We want the pressure at which Li16Sb2N8O (R-3) has a band gap of 2.722 eV, give or take 0.020 eV. The runs below use WC in GPAW. The crystal structures were relaxed beforehand with PBE, not with the method used for these values. You can't pick an arbitrary value here. Runs are possible only at 0, 3, 6 and 9 GPa.

Starting at 0 GPa, the run gives 2.342 eV. The first run already used the setting at the end of the range, and the value came out too low. That leaves only the settings on one side to try, so the next run was 6 GPa. It gave 2.602 eV.

From the last two results, a straight line hits the target at roughly 8.8 GPa. The nearest setting, 9 GPa, gives 2.712 eV. That is within the tolerance, so the search stops here.